Among 9 crystals that contain beryllium, we look for one with an effective electron mass of 0.55 mₑ within 0.02 mₑ, calculating the effective electron mass with WC in GPAW for one candidate at a time. For the structures, we rely on a prior relaxation with PBEsol.

The table below collects the minimum direct gap of every candidate from earlier calculations.

```
candidate    structure  minimum direct gap (eV)
Zn2BeS3           Imm2                      2.9
Be2HgS3           P3m1                      1.1
BeCd2Te2Se       I-4m2                      0.9
ZnBe2Cd3Se6         P1                      1.2
BeO           wurtzite                      7.5
ZnBe2N2          P-3m1                      3.6
MgBe2N2          P-3m1                      5.1
CaBe2N2          P-3m1                      2.8
Be2CdN2          P-3m1                      1.6
```

For crystals that contain beryllium, earlier results link a larger minimum direct gap to a mostly larger effective electron mass, and the search relies on this link.

Our first calculation, for Zn2BeS3, gives an effective electron mass of 0.22 mₑ. Since the result is too low, the next candidate has a larger minimum direct gap. We choose MgBe2N2 (5.1 eV) and obtain 0.49 mₑ. The value falls short of the target, so we move to BeO, whose minimum direct gap of 7.5 eV is larger. It gives 0.54 mₑ. With this value within the tolerance, the search has found its crystal after three runs.